A crystal with a given maximum zone-centre phonon frequency without LO shift among crystals of space group Cmmm

We look among 11 crystals of space group Cmmm for a maximum zone-centre phonon frequency without LO shift of 623.62 cm⁻¹ within 30.00 cm⁻¹, calculating one candidate after another with PET-MAD-S 1.6 in UPET 0.3.1.

Volume per atom for each candidate, from earlier calculations:

\begin{tabular}{lr}
\hline
candidate & volume per atom (Å³) \\
\hline
Nb2V2CN3 & 10.0 \\
TiSiO4 & 9.1 \\
YAl2GaN4 & 10.2 \\
ZrSiO4 & 10.3 \\
TiSeO4 & 10.9 \\
CaZn2Cu3 & 15.6 \\
HfSiO4 & 10.1 \\
ScTl4AgH8 & 16.8 \\
AlIn3N4 & 11.5 \\
GaIn3Te4 & 29.1 \\
Al2CuRu & 13.0 \\
\hline
\end{tabular}

The choice is guided by earlier results for crystals of space group Cmmm: a larger volume per atom mostly means a lower maximum zone-centre phonon frequency without LO shift.

For ZrSiO4, tried first, the maximum zone-centre phonon frequency without LO shift comes out at 861.92 cm⁻¹.

Too high. Next is Al2CuRu, whose volume per atom is larger (13.0 Å³). Result: 436.89 cm⁻¹.

By a straight line through the last two results, the target lies at a volume per atom of about 11.8 Å³, so AlIn3N4 (11.5 Å³) is next: 645.52 cm⁻¹.

This matches 623.62 cm⁻¹ within the tolerance, so this crystal is the one looked for.